We determine, with PBEsol in VASP, the biaxial strain in the (0001) plane at which SrMn2As2 (P-3m1) attains a maximum atomic spin moment of 2.323 μB to within 0.020 μB. Calculations are available only at -2, -1, 0, +1 and +2 %.

The run at 0 % returns 2.425 μB. Too high, but the trend is not yet known. A second run at +1 % yields 2.524 μB.

From a straight line through the last two points, the target lies near -1.0 %. The run at -1 %, closest to it, yields 2.333 μB. This meets the target of 2.323 μB within tolerance, ending the search after three runs.